This section determines the number of layers at which SnPbO2 (P4/nmm) attains a band gap of 2.7 eV, within 0.1 eV, using revPBE+D3(BJ) calculations carried out in GPAW. Geometries were taken from an earlier relaxation with PBE+D3(BJ). Calculations are available at 1, 2, 3 and 5 layers and at no other settings.

Starting at 2 layers gives a value of 1.6 eV. Because one result cannot indicate the direction, and this one lies below the target, a second point at 3 layers is calculated. It comes out at 0.9 eV. The last step went the wrong way, so the next run is placed on the other side, at 1 layer. It gives 2.7 eV. The target of 2.7 eV is thereby met within the tolerance, after three runs in all.